Dependence of the volume per atom of Ta3NbP4 (Pm) on strain along [100] under uniaxial stress

Problem: find the strain along [100] under uniaxial stress at which the volume per atom of Ta3NbP4 (Pm) reaches 15.92 Å³ within 0.02 Å³. The volume per atom is calculated with PBEsol in SIESTA. Runs can be performed at -2.4, -1.2, 0, +1.2 and +2.4 %, and at no other setting.

Run 1: at 0 %, result 15.76 Å³.

It is known that stretching a crystal usually gives it more volume. With the present value too low, the next run uses +1.2 % and gives 15.84 Å³.

The linear estimate based on the last two runs is +2.4 %. At +2.4 %, the nearest setting available, the result is 15.91 Å³.

The result lies within the tolerance, so the search ends here.